Searching crystals of space group Cm for a wanted effective hole mass

We looked for a crystal among 15 crystals of space group Cm whose effective hole mass is 0.84 mₑ, with a tolerance of 0.06 mₑ. Each candidate was calculated in turn with PBE in the unnamed code. From earlier calculations we already know the band gap for every candidate. These values are shown here:

| candidate | band gap (eV) |
|---|---|
| Al4GaBN6 | 3.7 |
| Zn4CdGeO6 | 0.8 |
| ScGa2N3 | 2.0 |
| Sc2Sn2Te5 | 0.5 |
| MgZnO2 | 1.9 |
| Mg3Zn3Al3GaO12 | 2.4 |
| Cd2Pb3Te3Se2 | 1.1 |
| Al2Ga4As3P3 | 1.1 |
| YSc2Al3N6 | 1.0 |
| ZnCdGe2O4 | 1.1 |
| Al3GaSbAs2P | 0.6 |
| Na4SiGeS6 | 2.3 |
| YAlGaN3 | 2.4 |
| MgCd5S6 | 1.4 |
| AlGa3In3BN8 | 0.7 |

For crystals of space group Cm, a larger band gap usually goes along with a larger effective hole mass, based on earlier results. This helped us choose the next candidate.

The first candidate is Sc2Sn2Te5, and its effective hole mass comes out as 0.21 mₑ. The result is too low. MgCd5S6, with a band gap of 1.4 eV, is a candidate with a larger band gap, and it gives 0.45 mₑ. This is too low, so next we tried a crystal with a larger band gap: MgZnO2, whose band gap is 1.9 eV. It gives 0.87 mₑ. So this is the crystal we were looking for.